Calculations with LDA in CP2K were used to find the strain along [0001] under uniaxial stress that brought the transverse strain of B5As2P3 (R3m) to -0.119 %, within 0.030 %. We could run the calculations at -3, -1.5, +1.5 and +3 %, and at no other settings.

The first run, at -1.5 %, gave 0.147 %. So far the result was too high. It is known that a crystal that is stretched in one direction usually shrinks across it. On that basis +3 % was chosen next. It gave -0.245 %. From a straight line through the last two points, the target lay at about +1.6 %. At +1.5 %, the nearest available setting, the result was -0.131 %. The search ended here, since the result was inside the tolerance. Total: three runs.